I want the biaxial strain in the (001) plane at which the density of ScNbGa2Sb2 (Amm2) reaches 7.368 g/cm³, within 0.010 g/cm³. I calculate it with PBEsol in VASP 6.6.1. I have no settings other than 0, +0.8, +1.6 and +2.4 % to work with.

The first run, at +2.4 %, gives 7.227 g/cm³. Current result: too low. Because stretching a crystal usually lowers its density, the next setting is +1.6 %. It gives 7.298 g/cm³. A linear estimate gives about +0.81 %. I take +0.8 %, the nearest setting, and get 7.370 g/cm³. +0.8 % meets the target with 7.370 g/cm³. I needed three runs.

All runs described above are listed below in the order I made them.

| strain (%) | density (g/cm³) |
|---|---|
| 2.4 | 7.227 |
| 1.6 | 7.298 |
| 0.8 | 7.370 |